Runs at different values of the pressure were performed with r2SCAN in Quantum ESPRESSO in order to bring the minimum direct gap of KYS2 (R-3m) to 3.382 eV, within 0.006 eV. Prior to these calculations, all structures had been relaxed with PBE. The settings accessible to the calculations are restricted to 0, 1, 2 and 3 GPa.

The search is started at 0 GPa, which yields 3.510 eV. Since the value at the extreme setting used first was too high, the search was continued on the only remaining side, with 2 GPa. A value of 3.426 eV was obtained.

Assuming a linear dependence between the last two points, the target would be reached at about 3.0 GPa. At 3 GPa, the nearest setting available, 3.385 eV is obtained. The result therefore agrees with the target of 3.382 eV within the tolerance, so no further runs were made. In total, three runs were required.